The aim is to find, among 10 crystals that contain lead, a crystal whose formation energy is -0.4727 eV/atom within 0.0800 eV/atom. We calculate one candidate after another, using PBEsol in SIESTA 5.4.2. The table below lists the known mean atomic mass of each candidate.

| candidate | structure | mean atomic mass (u) |
|---|---|---|
| Sr2RuPbO6 | I4/m | 58 |
| GaPb | C2/m | 138 |
| SrFePb2S6 | I-42m | 75 |
| ZnPb4Se5 | I-4m2 | 129 |
| SnPb3 | I-42d | 185 |
| Ca2Ga3Pb3 | P-4m2 | 114 |
| LiAlPbAs2 | Pmmm | 78 |
| K2PbClF6 | Fm-3m | 43 |
| Ge3SnPb4 | Pmm2 | 146 |
| ZnSnPbSe3 | P3m1 | 105 |

Earlier results for crystals that contain lead show that those with a higher mean atomic mass mostly have a higher formation energy, and we use this to guide the choice.

1. We start with Ge3SnPb4, which gives 0.2370 eV/atom.
2. The value is too high. Ca2Ga3Pb3 has a lower mean atomic mass, namely 114 u, so it comes next, giving -0.3262 eV/atom.
3. Drawing a straight line through the last two points, we expect the target at a mean atomic mass of roughly 106 u. ZnSnPbSe3, with 105 u, is nearest among those left. Its result is -0.4780 eV/atom.

This is the crystal we were looking for, and the search ends here.